Using r2SCAN in VASP, we searched for the biaxial strain in the (0001) plane at which the mean nearest-neighbour distance of Ti3Nb3Al2C4 (P-3m1) came to 2.2674 Å, within 0.0010 Å. Because runs were possible at -1, 0, +1 and +2 % only, the search was restricted to this set of settings.

I started at +1 %, which gave 2.2757 Å. At this point the value was too high. From physics, stretching a crystal usually moves its atoms apart. Following this, -1 % was run next and gave 2.2610 Å. The last two runs, joined by a straight line, pointed to about -0.1 %. Since the nearest available setting was 0 %, the run was made there. It gave 2.2681 Å. As this was close enough to 2.2674 Å, the search was finished.